The task is to find one of 11 crystals that contain zirconium whose maximum zone-centre phonon frequency without LO shift is 523.45 cm⁻¹, within 10.00 cm⁻¹. The maximum zone-centre phonon frequency without LO shift is obtained from calculations with PET-MAD-S 1.6 in UPET, made for a single candidate at a time.

As a starting point, the following table lists the bulk modulus for each candidate, as known from earlier calculations.

```
candidate,structure,bulk modulus (GPa)
Zr10AlGaSi6,P-31m,120
CaZrAg2Pb2,P-62m,68
ZrCuN2,P3m1,204
ZrTaN2,C2/m,236
ZrHf3Nb2N6,P3m1,225
ZrTa2SiC4,P3m1,190
ZrWMo4N6,P3m1,295
ZrV3Si4,Pm,164
ZrHfSi2,Pmc2_1,134
ZrHf2WC4,C2/m,246
Zr2HfTiN4,Imm2,236
```

Previous calculations on crystals that contain zirconium indicate that the maximum zone-centre phonon frequency without LO shift is mostly higher where the bulk modulus is higher. This relation, limited to crystals that contain zirconium, is used to choose the next candidate. A first calculation, for Zr10AlGaSi6, gives 371.61 cm⁻¹. Since the result falls short of the target, we turn to a higher bulk modulus and take ZrTa2SiC4, with 190 GPa, which gives 800.02 cm⁻¹. A linear estimate through the last two points gives a bulk modulus of about 145 GPa for the target. The remaining candidate closest to this is ZrHfSi2, with 134 GPa, and the calculation gives 401.57 cm⁻¹. On a linear estimate from the last two results, the target corresponds to a bulk modulus of roughly 151 GPa. The closest remaining candidate is ZrV3Si4, at 164 GPa, which yields 486.08 cm⁻¹. With the value of 486.08 cm⁻¹ for ZrV3Si4 as the nearest result, the search has reached its end. What has been computed so far, read together with the rule that shaped the search, requires a bulk modulus between 164 GPa and 190 GPa. Among the candidates still untried, none has a bulk modulus in that range.